Screening crystals of 5 elements for a given formation energy

The task is to find, among 9 crystals of 5 elements, a crystal whose formation energy is -1.061 eV/atom within 0.100 eV/atom. Calculations with MACE-MPA-0+D3(BJ) in MACE treat one candidate after another. The table lists the volume per atom of every candidate, taken from earlier calculations.

\begin{tabular}{lrr}
\hline
candidate & structure & volume per atom (Å³) \\
\hline
Hg2GeSnAsP3 & P1 & 24.270 \\
Zr2TiSnPb4O12 & I4mm & 14.107 \\
ScTaNbAlO8 & Cm & 13.020 \\
SrZrHfPbO6 & I-4 & 14.061 \\
BaTiSnPbO6 & I-4 & 13.243 \\
NaLiTaNbS6 & R3 & 19.839 \\
ZrSi2Ge4SnO16 & Cm & 9.861 \\
Sc2TaNbN4O2 & Amm2 & 16.208 \\
Al2Ga5InSb2P6 & Pm & 22.607 \\
\hline
\end{tabular}

Among crystals of 5 elements, a larger volume per atom has mostly gone with a higher formation energy in earlier results, and the search uses this.

First comes Zr2TiSnPb4O12, whose formation energy is -2.344 eV/atom.

This is too low, so a crystal with a larger volume per atom is next: NaLiTaNbS6, with 19.839 Å³. It gives -0.994 eV/atom.

With a value this close to the target of -1.061 eV/atom, this crystal is the answer, found after two runs.